The aim is to find the thickness of a film with (110) faces at which Ti2N (rutile) has a surface energy of 2.680 J/m² (tolerance 0.004 J/m²). Calculations were run with PBEsol in the unnamed code. The available settings are limited to 3.5, 6.9, 10.4 and 13.9 Å.

The first run, at 3.5 Å, gives 2.614 J/m². An undershoot at the very first run, which used the outermost setting, leaves a single direction open. Moving one step in that direction, to 10.4 Å, gives 2.702 J/m². The runs at 3.5 Å and 10.4 Å enclose the target, so the next setting is 6.9 Å, between them. The result is 2.680 J/m². The result falls within the tolerance, which completes the search.